The target is a mean nearest-neighbour distance of 2.4999 Å for GeSe (single layer), with a tolerance of 0.0005 Å. The strain along a shortest lattice vector under uniaxial stress is varied between runs, each calculated with PBEsol in VASP 6.6.1. At settings other than 0, +0.75, +1.5 and +3 %, no runs could be done.

The calculation at +3 % serves as a starting point and gives 2.4951 Å.

The value from the first run is too low, and that run used the extreme setting. Accordingly, the search continues on the one remaining side with +1.5 %, which gives 2.4999 Å.

This result is close enough to the target of 2.4999 Å, so the search stops here, after two runs in total.